Finding the share of Si replaced by Sn that gives Si3Ge3N8 (C2) a target volume per atom

At which share of Si replaced by Sn does the volume per atom of Si3Ge3N8 (C2) reach 12.94 Å³, within 0.10 Å³? We answer this with PBEsol calculations in the unnamed code. Calculations can be done at 0, 33.3, 66.7 and 100 % only.

A first calculation at 0 % yields 10.43 Å³. The first run used a setting at one end of the range. Its result was too low. Only settings on one side remain, so the next run uses 33.3 %. It gives 11.28 Å³. Drawing a straight line through the last two results gives about 98 %. At 100 %, the nearest setting, the result is 12.91 Å³. The result meets the target of 12.94 Å³ within the tolerance. The search ends after three runs.

All runs described above are listed here in order.

| share replaced (%) | volume per atom (Å³) |
|---|---|
| 0 | 10.43 |
| 33.3 | 11.28 |
| 100 | 12.91 |